Which of 16 films with (001) faces has an ionisation energy of 5.17 eV, to within 0.20 eV? The ionisation energy is obtained candidate by candidate from r2SCAN calculations in the unnamed code.

Values of band gap for the candidates, obtained in earlier calculations, are collected in the table below.

| candidate | crystal structure | film | band gap (eV) |
|---|---|---|---|
| CdO(001) | P4_2/mnm | 7.2 Å | 0.894 |
| Ge2SnO6(001) | C2/c | 5.3 Å | 1.764 |
| NaIO4(001) | I4_1/a | 5.7 Å | 3.138 |
| GeO2(001) | P4_12_12 | 18.0 Å | 2.779 |
| ZnSnO3(001) | C2/m | 11.8 Å | 2.229 |
| Pb2TeSe(001) | C2/m | 7.3 Å | 0.494 |
| Sr5TeSe4(001) | I4/m | 6.3 Å | 2.867 |
| Ag2SeO4(001) | Fddd | 15.7 Å | 1.082 |
| ZrTiO4(001) | P2/c | 7.6 Å | 2.865 |
| YSc2N3(001) | Cmcm | 7.0 Å | 0.764 |
| CaC2(001) | I4/mmm | 9.5 Å | 2.118 |
| RbBH4(001) | – | 10 Å, H at the surface | 6.378 |
| SnO2(001) | Pbcn | 10.5 Å | 1.144 |
| WPbO4(001) | I4_1/a | 6.0 Å | 4.014 |
| CO2(001) | P4_12_12 | 9.9 Å | 6.265 |
| Si(001) | diamond | 8.2 Å, H-capped | 1.707 |

Among films with (001) faces, a larger band gap has in earlier results mostly gone together with a higher ionisation energy, and the selection follows this relation.

WPbO4(001) is taken first and gives 7.55 eV.

The value lies above the target. The search therefore moves to Si(001), with a smaller band gap of 1.707 eV, and obtains 5.30 eV.

This crystal is therefore the one sought, and the search ends.